# A target defect formation energy among chlorine vacancies

Below, 11 chlorine vacancies are examined one at a time until one has a defect formation energy within 0.10 eV of 1.35 eV. Each defect formation energy is calculated with PBE in VASP. For each candidate, the maximum shift of a host atom from earlier calculations is as follows.

```json
[
  {"candidate": "AgCl", "crystal structure": "rock salt", "defect": "Cl vacancy, cell of 31 atoms", "max. shift of a host atom (Å)": 0.784},
  {"candidate": "CsMgCl3", "crystal structure": "P6_3/mmc", "defect": "Cl vacancy, cell of 29 atoms", "max. shift of a host atom (Å)": 0.095},
  {"candidate": "Na3I2Cl", "crystal structure": "P-3m1", "defect": "Cl vacancy, cell of 23 atoms", "max. shift of a host atom (Å)": 0.056},
  {"candidate": "LiAgCl2", "crystal structure": "P3m1", "defect": "Cl vacancy (next to 3 Ag and 1 Li), cell of 35 atoms", "max. shift of a host atom (Å)": 0.699},
  {"candidate": "AlCl3", "crystal structure": "R-3c", "defect": "Cl vacancy, cell of 31 atoms", "max. shift of a host atom (Å)": 0.257},
  {"candidate": "CsK3Cl4", "crystal structure": "Pm-3m", "defect": "Cl vacancy (next to 6 K), cell of 31 atoms", "max. shift of a host atom (Å)": 0.086},
  {"candidate": "Ag2BrCl", "crystal structure": "R-3m", "defect": "Cl vacancy, −1.5% biaxial strain in the (0001) plane, cell of 27 atoms", "max. shift of a host atom (Å)": 0.373},
  {"candidate": "Ca3PCl3", "crystal structure": "Pm-3m", "defect": "Cl vacancy, cell of 27 atoms", "max. shift of a host atom (Å)": 0.009},
  {"candidate": "Cs2CrAgCl6", "crystal structure": "P-3m1", "defect": "Cl vacancy, cell of 29 atoms", "max. shift of a host atom (Å)": 0.378},
  {"candidate": "Rb2WCl6", "crystal structure": "Fm-3m", "defect": "Cl vacancy, cell of 35 atoms", "max. shift of a host atom (Å)": 0.279},
  {"candidate": "BaHfCCl", "crystal structure": "R3m", "defect": "Cl vacancy, cell of 27 atoms", "max. shift of a host atom (Å)": 0.039}
]
```

Earlier results for chlorine vacancies show that those with a larger maximum shift of a host atom mostly have a lower defect formation energy. This guides the choice of the next candidate. For the first candidate, the Cl vacancy in Na3I2Cl, the defect formation energy comes out as 4.31 eV. The result lies above the target, so the search moves to a larger maximum shift of a host atom. The Cl vacancy in LiAgCl2, at 0.699 Å, gives 2.43 eV. Since the result exceeds the target, the next choice is the Cl vacancy in AgCl, whose maximum shift of a host atom of 0.784 Å is larger. It yields 0.65 eV. The search ends here without a match. Judging by the results so far and the rule that guided the search, the crystal we are looking for should have a maximum shift of a host atom between 0.699 Å and 0.784 Å, but none of the candidates not yet computed falls in that range. The closest result came from the Cl vacancy in AgCl, at 0.65 eV.